The question is at which biaxial strain in the (100) plane the volume per atom of SrC2 (I4/mmm) reaches 19.262 Å³, to within 0.020 Å³. We answer it by calculation with r2SCAN in VASP. The calculations are limited to a fixed set of settings, namely -0.5, 0, +0.5 and +1 %, and no values in between are available.

We begin at +1 % and obtain 19.413 Å³.

The value so far is too high. Since stretching a crystal usually gives it more volume, the next setting should lie on the side this indicates, and so we take 0 %, which gives 19.128 Å³.

Treating the last two runs as lying on a straight line, the target falls at about +0.47 %. At +0.5 %, the nearest available setting, we find 19.269 Å³.

That lies within the tolerance of the target, so the search ends here.